## Finding the biaxial strain in the (001) plane that gives Fe2CoNi (P4/mmm) a chosen volume per atom

The biaxial strain in the (001) plane is varied for Fe2CoNi (P4/mmm). The aim is a volume per atom of 10.51 Å³, with a tolerance of 0.01 Å³. UPET computes each run with PET-OMat-S. We can run the calculation at -0.5, 0, +0.5 and +1 %, and at no other setting.

We start at +0.5 %. The result is 10.44 Å³. The value so far is too low. We know that stretching a crystal usually gives it more volume. The next setting is therefore +1 %. It gives 10.51 Å³. This is close enough. The search is complete after two runs.